We have 12 crystals that contain zirconium and want one with a minimum direct gap of 5.3 eV, within 0.1 eV. The minimum direct gap is calculated for one candidate at a time, with r2SCAN using VASP.

Earlier calculations already give the mean nearest-neighbour distance of each candidate, as listed in the table below.

| candidate | structure | mean nearest-neighbour distance (Å) |
|---|---|---|
| CaZr2PbO6 | Pmm2 | 2.114 |
| Ba2ZrTiS6 | Fm-3m | 2.632 |
| ZrZnCu2Se4 | I-4 | 2.448 |
| Li2ZrTeO6 | R3 | 1.947 |
| Zr2HfSiO8 | C2/m | 1.914 |
| CaZrN2 | R-3m | 2.318 |
| ZrRuTe | half-Heusler | 2.725 |
| Ca3ZrHfO7 | I4mm | 2.136 |
| Zr3TiS2O6 | Pm | 2.088 |
| Zr2HfTiO8 | Cmmm | 2.022 |
| ZrIn2PbO6 | R32 | 2.090 |
| ZrSiO4 | P2 | 1.709 |

In earlier results for crystals that contain zirconium, the mean nearest-neighbour distance and the minimum direct gap have mostly moved in opposite directions, so that a larger mean nearest-neighbour distance usually means a smaller minimum direct gap. We follow this pattern when choosing the next candidate. We begin with CaZrN2. Its minimum direct gap comes out as 1.5 eV. Below the target: a smaller mean nearest-neighbour distance is needed, and ZrSiO4, at 1.709 Å, gives 5.3 eV. This matches the target within the tolerance, so this crystal is the one we were looking for.